## Selecting a crystal by work function from among films that contain palladium

Among 11 films that contain palladium, we look for one whose work function lies within 0.1 eV of 5.5 eV. The calculations use GPAW 26.7.0 at the PBEsol level, one candidate at a time.

Earlier calculations give the following values of mean nearest-neighbour distance for the candidates.

```
candidate         crystal structure                    film  mean nearest-neighbour distance (Å)
ZnAl4Pd(11-20)                 R-3m                   4.2 Å                               2.5174
PdF4(110)                    I4_1md                   9.3 Å                               1.8920
PdF2(001)                    rutile                   6.9 Å                               2.0228
Hf2Pd(110)                   I4/mmm                   4.6 Å                               2.6794
Pd2W5Si5Ge3(100)                  –  8 Å, Pd at the surface                               2.5807
SrPd2P2(100)                 I4/mmm                   6.3 Å                               2.4783
CoPd(11-20)                 WC type                   4.0 Å                               2.3924
PdRh(10-10)                       –  9 Å, Rh at the surface                               2.6503
ScPdSb(110)            half-Heusler                  11.1 Å                               2.6618
CuAgPdSn(100)                Pmn2_1                   6.8 Å                               2.7248
MnFeNiPd(110)                  Pmm2                   6.4 Å                               2.4786
```

For films that contain palladium, earlier calculations indicate that a smaller work function mostly accompanies a larger mean nearest-neighbour distance. The candidates are ranked accordingly. For the first candidate, Hf2Pd(110), the result is 4.0 eV. Too low. The next choice is CoPd(11-20), whose mean nearest-neighbour distance of 2.3924 Å is smaller, and it yields 4.8 eV. Since the value is too low, PdF2(001) is tried next because of its smaller mean nearest-neighbour distance of 2.0228 Å. Its result is 5.5 eV. As this falls within the tolerance, the search ends with this crystal after three runs.